**Finding among crystals of space group R-3m that contain silicon a crystal with a given density**

Which of 10 crystals of space group R-3m that contain silicon has a density of 4.816 g/cm³, within 0.100 g/cm³? The density is calculated for one candidate at a time with PET-OMat-S in UPET 0.3.1. The following table gives the mean atomic mass of every candidate, which is known in advance.

| candidate | mean atomic mass (u) |
|---|---|
| CdFe6Si | 59.45 |
| Mg4SiGe | 32.99 |
| LaCo2Si | 71.22 |
| FeCoSi4 | 37.85 |
| Ta2SiC | 100.50 |
| Zr5SiN8 | 42.59 |
| FeCuSi4 | 38.62 |
| CoPdSi2Ge2 | 61.13 |
| CoPt3Si8 | 72.40 |
| LiFe6Si4 | 41.30 |

For crystals of space group R-3m that contain silicon, earlier results indicate that the density is mostly higher where the mean atomic mass is higher. The search uses this to decide which candidate to try.

The first crystal to be calculated is Zr5SiN8, and the result is 5.500 g/cm³.

The last result exceeds the target, so FeCuSi4 is calculated next, with a lower mean atomic mass of 38.62 u. It gives 4.727 g/cm³.

This crystal is the one that was looked for, so the search ends here.